### Finding the biaxial strain in the (010) plane that gives MgCd2Sn2S5 (Imm2) the wanted density

Here we search for the biaxial strain in the (010) plane at which the density of MgCd2Sn2S5 (Imm2) equals 5.020 g/cm³ to within 0.009 g/cm³, using PBEsol in VASP 6.6.1. The settings we can compute are limited to -0.8, 0, +0.8 and +1.6 %.

At 0 %, the first run gives 5.141 g/cm³.

The value so far is too high. Since stretching a crystal usually lowers its density, the next setting to try is +1.6 %, which gave 5.025 g/cm³. That is within the tolerance, so the search stops here.